We look for the biaxial strain in the (001) plane that brings the maximum atomic spin moment of Co2Mo (cubic Laves) to 0.379 μB, within 0.010 μB, calculating each setting with rev-vdW-DF2 in VASP. All structures used here come from a prior relaxation with PBEsol. Only the settings -2.4, -1.2, 0, +1.2 and +2.4 % are available, so the search is limited to these values.

We start at +2.4 % and get 0.613 μB. The value from the first run, made at the extreme setting, is too high. With only one direction left, we take 0 % next. The result is 0.473 μB.

The linear estimate from the last two runs puts the target near −1.6 %. We run at −1.2 %, the closest setting available, and get 0.425 μB. A straight line through the last two runs reaches the target at about −2.3 %. The nearest available setting is −2.4 %, which gives 0.378 μB. This meets the target of 0.379 μB within the tolerance. The search is complete.